## A crystal with a chosen volume per atom, picked from crystals that contain oxygen

Search over 15 crystals that contain oxygen for a volume per atom of 13.66 Å³, within 0.20 Å³. Method: PW91+U. Program: VASP. One candidate per run.

The table lists the mean atomic mass of all candidates, known beforehand.

```
candidate                  mean atomic mass (u)
Ta2Cd2O7 (Fd-3m)                             64
SnSiO4 (Cmmm)                                35
Ca2Ta2O7 (Fd-3m)                             50
LaTiTeO2 (P4/mmm)                            69
BaTiO3 (cubic perovskite)                    47
Ta2Pb2O7 (Fd-3m)                             81
SrZnSn2O6 (R3)                               49
LaTiSO2 (P4/mmm)                             50
ZnCdSn2O6 (R3)                               51
CaCuO2 (P4/mmm)                              34
Ta2Mn2O7 (Fd-3m)                             53
Ta2Hg2O7 (Fd-3m)                             80
SiGeO4 (Cmmm)                                27
CaCdO2 (P4/mmm)                              46
BaMoO3 (cubic perovskite)                    56
```

The choice follows a trend seen in earlier results for crystals that contain oxygen. There, a higher mean atomic mass mostly means a larger volume per atom.

Starting with BaTiO3 gives a volume per atom of 13.30 Å³.

The result is below the target. SrZnSn2O6 has a higher mean atomic mass (49 u) and is tried next. It gives 13.11 Å³.

The result for SrZnSn2O6 moved away from the target, against the rule of thumb. So the mean atomic mass is not all that counts. The search goes on. With the value too low, a higher mean atomic mass is sought, and Ta2Mn2O7 (53 u) is selected. It returns 12.66 Å³.

For Ta2Mn2O7, the value moved the wrong way. The mean atomic mass is not the only factor. The search goes on. Since the result is too low, the next candidate has a higher mean atomic mass. BaMoO3, with 56 u, gives 13.53 Å³.

This is the one that was looked for, with the target of 13.66 Å³ met.